# Which of the crystals that contain sodium has the wanted volume per atom?

In this exercise, the volume per atom of 12 crystals that contain sodium is calculated one at a time with RPBE in SIESTA until one comes within 0.600 Å³ of 22.375 Å³. The following table gives the mean atomic mass, which is known in advance for all candidates:

| candidate | mean atomic mass (u) |
|---|---|
| KNaAu2 (P4/mmm) | 114.01 |
| Ba6NaLiN2 (P-6m2) | 88.19 |
| Na2O (Pn-3m) | 20.66 |
| Na3Li3As2 (P3m1) | 29.95 |
| NaLuO2 (I4_1/amd) | 57.49 |
| NaCaF3 (cubic perovskite) | 24.01 |
| NaSnP (P6_3mc) | 57.56 |
| NaYO2 (I4_1/amd) | 35.97 |
| NaTaO3 (R-3) | 50.39 |
| NaNbO3 (R3c) | 32.78 |
| Na3Li3Bi2 (P3m1) | 63.47 |
| Na3Li3Sb2 (P3m1) | 41.66 |

Among crystals that contain sodium, earlier results show that a higher mean atomic mass mostly goes with a larger volume per atom. We use this to choose the next candidate.

The first candidate is NaSnP, with a volume per atom of 27.573 Å³.

The result is too high, so the search moves to a lower mean atomic mass. For Na3Li3Sb2, with 41.66 u, the value is 26.195 Å³.

Since the result is too high, we pick a crystal with a lower mean atomic mass, namely Na3Li3As2 (29.95 u), and get 22.250 Å³.

This crystal matches the target of 22.375 Å³ within the tolerance, so it is the one we were looking for.